Screening of films that contain silicon by work function

Of 8 films that contain silicon, the one whose work function equals 4.7 eV to within 0.1 eV is to be identified. Calculations are done singly, with PBE using GPAW 26.7.0.

Earlier calculations provide the mean nearest-neighbour distance for every candidate, as given in the following table.

```json
[
  {"candidate": "SiGe4C3(11-20)", "crystal structure": "P3m1", "film": "6.7 Å", "mean nearest-neighbour distance (Å)": 1.9429},
  {"candidate": "Ta2V3Si(10-10)", "crystal structure": "P6_3/mmc", "film": "12.8 Å", "mean nearest-neighbour distance (Å)": 2.5549},
  {"candidate": "TiSi(110)", "crystal structure": "rock salt", "film": "5.4 Å", "mean nearest-neighbour distance (Å)": 2.5060},
  {"candidate": "BaSi2(110)", "crystal structure": "I4_1/amd", "film": "5.0 Å", "mean nearest-neighbour distance (Å)": 2.6746},
  {"candidate": "BaScSiGe(010)", "crystal structure": "Amm2", "film": "6.4 Å", "mean nearest-neighbour distance (Å)": 2.7369},
  {"candidate": "Zr9Ga2Si4(100)", "crystal structure": "–", "film": "11 Å, Ga at the surface", "mean nearest-neighbour distance (Å)": 2.6845},
  {"candidate": "W2SiGe3(010)", "crystal structure": "Amm2", "film": "4.7 Å", "mean nearest-neighbour distance (Å)": 2.6055},
  {"candidate": "ZnCo3Si5(11-20)", "crystal structure": "P3m1", "film": "5.7 Å", "mean nearest-neighbour distance (Å)": 2.3135}
]
```

Earlier results for films that contain silicon show that those with a larger mean nearest-neighbour distance mostly have a smaller work function. This trend guides the choice of candidates here.

For Zr9Ga2Si4(100), the first candidate, the calculation gave 3.7 eV. The result falls short of the target. The next candidate is therefore ZnCo3Si5(11-20), whose mean nearest-neighbour distance is smaller at 2.3135 Å. Its result was 4.7 eV. The result matches the target of 4.7 eV, so this is the crystal that was looked for. The search took two runs.